Screening films with (001) faces that contain germanium for a target work function

Goal: a work function of 4.259 eV, within 0.010 eV, among 11 films with (001) faces that contain germanium. One candidate per run, calculated with PBE in GPAW.

Each candidate's mean nearest-neighbour distance, as obtained in earlier calculations, is given here.

\begin{tabular}{lrrr}
\hline
candidate & crystal structure & film & mean nearest-neighbour distance (Å) \\
\hline
Fe2SiGe(001) & P2\_1 & 4.6 Å & 2.346 \\
MnGe(001) & P2\_13 & 7.1 Å & 2.451 \\
Zr2Si3Ge(001) & C2/m & 7.4 Å & 2.560 \\
ZrGe(001) & Pnma & 10.8 Å & 2.725 \\
PdGe(001) & – & 10 Å, Ge at the surface & 2.518 \\
MnGaGe(001) & P4/nmm & 5.9 Å & 2.639 \\
FeGe(001) & P2\_13 & 4.7 Å & 2.377 \\
MoSiGe(001) & Cmcm & 9.3 Å & 2.570 \\
MoGe(001) & P2\_13 & 10.0 Å & 2.535 \\
Ge(001) & Pm-3m & 13.5 Å & 2.672 \\
Ge3Sn4(001) & C2/m & 18.5 Å & 2.868 \\
\hline
\end{tabular}

Earlier results for films with (001) faces that contain germanium indicate that those with a larger mean nearest-neighbour distance mostly have a smaller work function, and the search uses this.

The first candidate is MnGe(001), with a work function of 4.348 eV.

This is too high, so the next candidate has a larger mean nearest-neighbour distance: PdGe(001), with 2.518 Å. It gives 4.518 eV.

The result for PdGe(001) moved away from the target, against the rule of thumb, so mean nearest-neighbour distance is not all that counts. The search continues. Next, with a larger mean nearest-neighbour distance: ZrGe(001) (2.725 Å), giving 3.815 eV.

The last two results give a linear estimate of about 2.594 Å for the mean nearest-neighbour distance, so MoSiGe(001), at 2.570 Å, is next. It gives 4.255 eV.

This crystal is the one sought, and the search ends.